**Finding the strain along [010] under uniaxial stress that gives PtIrW2 (Pmm2) a wanted density**

Our aim is to tune the strain along [010] under uniaxial stress until the density of PtIrW2 (Pmm2) equals 20.95 g/cm³ within 0.02 g/cm³, with every step computed using PBEsol in VASP 6.6.1. In answering it, we can draw only on calculations at 0, +1, +2 and +3 %, the settings at which runs are possible.

The first run, at 0 %, gives 21.06 g/cm³. The result up to this point is too high. It is known that stretching a crystal usually lowers its density, so the setting has to be shifted accordingly, and with +2 % the calculation gives 20.84 g/cm³.

If the last two results are joined by a straight line, the target falls at about +1.0 %. The closest setting on offer is +1 %, which gives 20.95 g/cm³. This lies within the tolerance of the target, so the search ends here.